The task is to find, among 11 crystals of space group Cmmm, one whose density of states near the Fermi level equals 0.491 states/eV per atom to within 0.020 states/eV per atom. Candidates are calculated one after another with RPBE, using VASP. All structures entered the calculations already relaxed, the relaxation having been done with PBEsol. The mean atomic mass is already known for each candidate and is listed in the following table.

| candidate | mean atomic mass (u) |
|---|---|
| LaNiCu4 | 75 |
| TaW | 182 |
| TaIrO4 | 73 |
| TiIrO4 | 51 |
| NbVS4 | 45 |
| TaNbO4 | 56 |
| Mn3Zn2Au | 82 |
| NbWO4 | 57 |
| HfTiN | 80 |
| Pt7Ir | 195 |
| ZrInCdNi2 | 87 |

In crystals of space group Cmmm, as earlier calculations show, a higher mean atomic mass mostly coincides with a higher density of states near the Fermi level. The search takes this tendency as its guide. For Mn3Zn2Au, the first crystal examined, the result is 0.795 states/eV per atom. The last result lies above the target, which points to a crystal with a lower mean atomic mass. TiIrO4, at 51 u, produces 0.378 states/eV per atom. Linear estimation gives a mean atomic mass of about 59 u for the target. Among the candidates left, NbWO4 lies nearest at 57 u, and its result is 0.501 states/eV per atom. With this value close to 0.491 states/eV per atom, the search has found its crystal after three runs.